For Si2N2O (Cmc2_1), the volume per atom should reach 12.06 Å³, within 0.01 Å³. The strain along [001] under uniaxial stress needed is found with PET-OMat-S in UPET 0.3.1. Calculations are available only at -1, 0, +1 and +2 %.

At 0 %, the first run gives 12.15 Å³. The value so far is too high. Since stretching a crystal usually gives it more volume, the next setting is -1 %, which gives 12.06 Å³. That lies close enough to the target of 12.06 Å³, and the search stops here.